## GaAlP2 (Cm): matching a target minimum direct gap through the strain along [010] under uniaxial stress

In this example we wanted to know at which strain along [010] under uniaxial stress the minimum direct gap of GaAlP2 (Cm) reached 2.527 eV, within 0.006 eV. We answered this with mBJ calculations in VASP 6.6.1. As a first step, done beforehand, the crystal structures had been relaxed with r2SCAN. We restricted ourselves to -1.2, 0, +1.2 and +2.4 %, because no calculations could be carried out at any other setting.

The first run, at 0 %, gave 2.513 eV. We were below the target and did not yet know the direction, so we tested -1.2 %. The result was 2.527 eV. That result fell within the tolerance of the target, and we ended the search after two runs.